## Dependence of the mean nearest-neighbour distance of TaMo3N4 (R-3m) on pressure

The question addressed here is at which pressure the mean nearest-neighbour distance of TaMo3N4 (R-3m) reaches 2.1444 Å, within 0.0010 Å. It is answered by r2SCAN calculations in VASP. The set of settings at which runs are possible is limited to 0, 3, 6 and 12 GPa.

A first calculation at 0 GPa gives 2.1670 Å. The current value is too high. It is known that pressure usually brings the atoms closer together. The search therefore moves to 3 GPa, which yields 2.1611 Å.

A linear estimate from the last two runs gives about 11.5 GPa. Since 12 GPa is the nearest available setting, it is used next, yielding 2.1447 Å. With this result inside the tolerance, the search ends.